Screening of crystals of space group P3m1 for a target Fermi velocity

Among 10 crystals of space group P3m1, the aim was to find one with a Fermi velocity of 3.434 ×10⁵ m/s within 0.200 ×10⁵ m/s. The Fermi velocity was calculated for one candidate at a time with PBEsol in FLEUR. Structural relaxation had been carried out beforehand with PBE, and those structures were used without change.

The search was guided by the known mean atomic mass of each candidate, given in the table below.

| candidate | mean atomic mass (u) |
|---|---|
| AlCuPt | 95.2 |
| Cu2AsCl | 59.4 |
| TiMoC | 51.9 |
| CdSnN2 | 64.8 |
| HfMoC | 95.5 |
| TiMoCN | 42.5 |
| CoCuPt | 105.9 |
| NiRhRu2 | 90.9 |
| NbWC | 96.3 |
| AlPtIr | 138.1 |

Earlier results for crystals of space group P3m1 had shown a tendency for those with a higher mean atomic mass to have a higher Fermi velocity as well, and the search made use of this. The first candidate was AlPtIr, for which the Fermi velocity came out as 6.982 ×10⁵ m/s. Since the value exceeded the target, the next candidate had a lower mean atomic mass. This was NiRhRu2 (90.9 u), which gave 3.261 ×10⁵ m/s. This crystal met the requirement, and the search ended after two runs.